For Re (hcp) we seek the share of Re replaced by Ru that brings its lattice parameter a to 2.730 Å, allowing a tolerance of 0.003 Å. The calculations are run with PBE in GPAW 26.7.0. The settings at which a run can be made are 0, 16.7, 66.7, 83.3 and 100 %, and none besides.

We begin at 100 % and obtain 2.718 Å. With the first run made at a limit of the range and its value too low, settings on only one side are left for consideration. 66.7 % is selected next. The result is 2.745 Å. Drawing a straight line through the two most recent results, we expect the target near 85 %. We therefore run at 83.3 %, the closest setting to hand, and obtain 2.730 Å. We are within the tolerance, so the search is complete.